# Searching among crystals that contain carbon for a chosen minimum direct gap

In this example we have 15 crystals that contain carbon and want to find one whose minimum direct gap is 1.0 eV, within 0.2 eV. The minimum direct gap is calculated for one candidate at a time, using rSCAN in GPAW. It is important to know that the atomic positions and cell shapes came from an earlier relaxation with PBE. For each candidate the mean atomic mass is known in advance, as the following table shows.

<table>
<tr><th>candidate</th><th>structure</th><th>mean atomic mass (u)</th></tr>
<tr><td>HfC</td><td>zinc blende</td><td>95.25</td></tr>
<tr><td>Si3GeC4</td><td>P3m1</td><td>25.62</td></tr>
<tr><td>Na2CO3</td><td>C2/m</td><td>17.66</td></tr>
<tr><td>SiC</td><td>R-3m</td><td>20.05</td></tr>
<tr><td>SiCO4</td><td>Cmmm</td><td>17.35</td></tr>
<tr><td>SiC</td><td>wurtzite</td><td>20.05</td></tr>
<tr><td>TiCO4</td><td>I4_1/amd</td><td>20.65</td></tr>
<tr><td>SiC</td><td>zinc blende</td><td>20.05</td></tr>
<tr><td>SnC</td><td>zinc blende</td><td>65.36</td></tr>
<tr><td>GeC</td><td>R-3m</td><td>42.32</td></tr>
<tr><td>Si14GeC</td><td>P-42m</td><td>29.86</td></tr>
<tr><td>TiSi2C3</td><td>P6_3mc</td><td>23.34</td></tr>
<tr><td>SiPbC2</td><td>R3m</td><td>64.83</td></tr>
<tr><td>TiC</td><td>zinc blende</td><td>29.94</td></tr>
<tr><td>Si5GeC4</td><td>I-4</td><td>26.11</td></tr>
</table>

Earlier work on crystals that contain carbon shows a trend that helps here, since a higher mean atomic mass tends to come with a smaller minimum direct gap. Following this trend, we can pick the next candidate more sensibly.

1. The first candidate is Si3GeC4, and the calculation gives a minimum direct gap of 3.0 eV.
2. Since the result is too high, the next candidate should have a higher mean atomic mass. SiPbC2, at 64.83 u, gives 0.9 eV.

With this result we have found the crystal we were after, and no further calculations are needed. In total, the search for 1.0 eV took two runs.